Among 11 crystals of four elements, I searched for a longitudinal speed of sound of 4.83 km/s within 0.08 km/s, running PET-OMat-S in UPET 0.3.1 for one candidate at a time.

For reference, here is the mean nearest-neighbour distance of every candidate, taken from earlier calculations:

| candidate | mean nearest-neighbour distance (Å) |
|---|---|
| Cs4NbBiCl12 (R-3m) | 2.78 |
| SrRuNO2 (P4/mmm) | 2.12 |
| Ni7PtSi3Ge (Pm) | 2.32 |
| ZrMo2CN2 (P3m1) | 2.18 |
| Hf2NbAlO8 (Cmm2) | 1.98 |
| Al2Ga4As5N (Pm) | 2.30 |
| TiZnIn2N4 (P-6m2) | 2.07 |
| Al8GaInAs10 (Cm) | 2.49 |
| CoNiCuMo (I-4m2) | 2.54 |
| ZrMnOsMo (I-4m2) | 2.73 |
| NaLiTi2O4 (C2/m) | 2.10 |

The choice is guided by earlier results for crystals of four elements, where a larger mean nearest-neighbour distance mostly came with a lower longitudinal speed of sound. The first run, for Al2Ga4As5N, gives 5.10 km/s. Too high. Moving to a larger mean nearest-neighbour distance, I ran Ni7PtSi3Ge (mean nearest-neighbour distance 2.32 Å) and got 4.97 km/s. Too high, so next a crystal with a larger mean nearest-neighbour distance: Al8GaInAs10 (2.49 Å), which gives 5.37 km/s. Al8GaInAs10 goes the wrong way relative to the trend. Mean nearest-neighbour distance alone does not decide the outcome. Since the value is too high, a larger mean nearest-neighbour distance is needed. ZrMnOsMo, with 2.73 Å, gives 4.84 km/s. This crystal meets the target within the tolerance. Total: four runs.